The question is at which biaxial strain in the (001) plane the density of Mg2CdHgTe4 (Cm) reaches 5.40 g/cm³, within 0.01 g/cm³. Calculations with PBEsol in Quantum ESPRESSO answer it. Runs are available only at -1.5, -0.75, 0, +0.75 and +1.5 %.

Run one is at 0 % and gives 5.33 g/cm³.

So far the result is too low. Because stretching a crystal usually lowers its density, the search moved to -1.5 %. That run gave 5.40 g/cm³. The search finished after two runs. The last result is within the tolerance.